Using VASP 6.6.1 at the PBEsol level, I search 9 crystals of space group P4/mmm for a formation energy of −0.3428 eV/atom, with a tolerance of 0.0700 eV/atom, calculating one candidate at a time. The following table lists the mean atomic mass of all candidates, which is known beforehand.

| candidate | mean atomic mass (u) |
|---|---|
| Fe5Ni2Pt3 | 98.2 |
| In2Au | 142.2 |
| Al3Ru | 45.5 |
| Sr2MnSnO6 | 44.5 |
| Zn2Sn2TeSe3 | 91.6 |
| CaEu | 96.0 |
| NbTeF2 | 64.6 |
| Mn6NiPtN2 | 61.1 |
| Ti2RuMo | 73.2 |

Since earlier results for crystals of space group P4/mmm mostly pair a higher mean atomic mass with a higher formation energy, I use the mean atomic mass to pick which candidate to try.

In2Au is calculated first and gives −0.1349 eV/atom.

The value lies above the target, so I select Fe5Ni2Pt3, with a lower mean atomic mass of 98.2 u. I find −0.1086 eV/atom.

The result for Fe5Ni2Pt3 moved away from the target, against the rule of thumb, so the mean atomic mass is not all that matters. With the result above the target, I move to Zn2Sn2TeSe3, whose mean atomic mass of 91.6 u is lower. The calculation gives −0.3040 eV/atom.

This crystal is the one sought, as its value is close enough to −0.3428 eV/atom to meet the tolerance.